Crystals of space group P-3m1 screened by heat capacity at 300 K

Task: among 15 crystals of space group P-3m1, find one with a heat capacity at 300 K of 22.32 J/(K·mol of atoms) (tolerance 0.10 J/(K·mol of atoms)). Method: PET-OMAD-S, in UPET, one candidate per run.

The mean atomic mass of each candidate is already known:

| candidate | mean atomic mass (u) |
|---|---|
| Sc3Ag2Ir | 90.5 |
| Ti3RuOs2 | 104.2 |
| IrRu | 146.6 |
| Sc3AuRh2 | 89.6 |
| K2PtC2 | 59.5 |
| Bi2SO2 | 96.4 |
| Y3CuAu2 | 120.7 |
| Al3Ni2 | 39.7 |
| CdPb2Se3 | 127.3 |
| Sc2GaN3 | 33.6 |
| Ga3Pt2 | 119.9 |
| BaMg2Bi2 | 120.8 |
| Sc2AlNi3 | 48.8 |
| CaAl2Si2 | 30.0 |
| Li2MgAg3 | 60.3 |

Earlier results for crystals of space group P-3m1 show that those with a higher mean atomic mass mostly have a higher heat capacity at 300 K. This guides the choice among the candidates.

1. Starting with CaAl2Si2, the heat capacity at 300 K comes out as 22.21 J/(K·mol of atoms).
2. Since the last result is too low, the next candidate has a higher mean atomic mass: Sc2GaN3, at 33.6 u, giving 19.64 J/(K·mol of atoms).
3. With Sc2GaN3, the result moved away from the target. The rule of thumb fails here, so mean atomic mass is not the only factor. The search continues. Since the last result is too low, the next candidate has a higher mean atomic mass: Bi2SO2, at 96.4 u, giving 23.65 J/(K·mol of atoms).
4. Too high. Next candidate, lower in mean atomic mass: Li2MgAg3 (60.3 u), with 23.98 J/(K·mol of atoms).
5. Against the rule of thumb, Li2MgAg3 moved the result away from the target. Mean atomic mass alone does not decide, and the search goes on. Since the last result is too high, the next candidate has a lower mean atomic mass: Al3Ni2, at 39.7 u, giving 22.31 J/(K·mol of atoms).

This meets the target of 22.32 J/(K·mol of atoms), so the search ends with this crystal.